Matching a target work function within a set of films with (10-10) faces that contain silicon

The task: find, among 9 films with (10-10) faces that contain silicon, one with a work function of 3.308 eV, to within 0.060 eV. Each candidate is calculated separately with PBEsol in Quantum ESPRESSO 7.5.

Here is the mean nearest-neighbour distance for each candidate, taken from earlier calculations.

```
candidate,crystal structure,film,mean nearest-neighbour distance (Å)
CaNi2Si(10-10),P6_3/mmc,3.4 Å,2.3982
MgScPtSi(10-10),P6_3mc,7.5 Å,2.5675
SiC(10-10),NiAs type,7.4 Å,1.9808
Co2NiSi6(10-10),P-3m1,13.1 Å,2.2713
CrPdSiSb(10-10),–,"7 Å, Si at the surface",2.5154
Pd2Si(10-10),P-62m,16.8 Å,2.4271
Ta2V3Si(10-10),P6_3/mmc,8.4 Å,2.4879
NbSiC2(10-10),P6_3mc,8.3 Å,1.9216
Pt2Si(10-10),P-62m,11.2 Å,2.4001
```

Among films with (10-10) faces that contain silicon, earlier results link mean nearest-neighbour distance and work function: those with a larger mean nearest-neighbour distance mostly have a smaller work function. This helps us pick.

We start with Pd2Si(10-10). The result is 4.801 eV. The result is above the target. Next: a crystal with a larger mean nearest-neighbour distance, namely MgScPtSi(10-10) (2.5675 Å). Result: 3.339 eV. This crystal meets the target of 3.308 eV. The search ends after two runs.